Calculations with PBEsol in VASP are carried out at several values of the share of Be replaced by Ru until the mean nearest-neighbour distance of TiBe (CsCl type) lies within 0.0060 Å of 2.5946 Å. Calculations are available at the following settings only: 0, 25, 50, 75 and 100 %.

The initial run is made at 75 % and gives 2.6196 Å.

This is too high, and a single run cannot show which way to move, so a second run is made at 50 %. It gives 2.5967 Å. This falls within the tolerance of the target, so the search ends.